Matching a target change in volume per atom within platinum-doped crystals

Find one of 9 platinum-doped crystals whose change in volume per atom is 1.77 %, within 0.10 %. You compute the candidates one after another using SevenNet-l3i5 in SevenNet. Previous calculations supply the distance to the site's neighbours of all candidates, listed below.

\begin{tabular}{lrrr}
\hline
candidate & crystal structure & defect & mean distance to neighbours (Å) \\
\hline
Mg3Ni20B6 & Fm-3m & Pt-doped, cell of 29 atoms & 2.1681 \\
HfNi2 & cubic Laves & Pt-doped, cell of 24 atoms & 2.5466 \\
CoNiSi4 & R-3m & Pt-doped, cell of 24 atoms & 2.4738 \\
NiAg & R-3m & Pt-doped, cell of 32 atoms & 2.7145 \\
AuSn & NiAs type & Pt-doped, cell of 32 atoms & 2.8228 \\
HfNi2Si2 & I4/mmm & Pt-doped, cell of 25 atoms & 2.3790 \\
Zr2Au & I4/mmm & Pt-doped, cell of 27 atoms & 3.0977 \\
EuCo9Si2 & I4\_1/amd & Pt-doped, cell of 24 atoms & 2.6578 \\
AlNi & CsCl type & Pt-doped, cell of 32 atoms & 2.5919 \\
\hline
\end{tabular}

Among platinum-doped crystals, those with a larger distance to the site's neighbours mostly have a smaller change in volume per atom in earlier results, and this guides our choice.

The search begins with Pt-doped NiAg. The calculation yields a change in volume per atom of -0.62 %. Since the value falls short of the target, Pt-doped Mg3Ni20B6 comes next, with a smaller distance to the site's neighbours of 2.1681 Å. It gives 2.09 %. The value is too high. Next is Pt-doped CoNiSi4, whose distance to the site's neighbours of 2.4738 Å is larger, and the result is 2.50 %. With Pt-doped CoNiSi4, the value moves the wrong way. The distance to the site's neighbours does not tell the whole story, so you keep searching. To bring the value down, you take Pt-doped AlNi, with a larger distance to the site's neighbours (2.5919 Å), and obtain 1.68 %. The value is close enough to 1.77 %, so this crystal is the answer.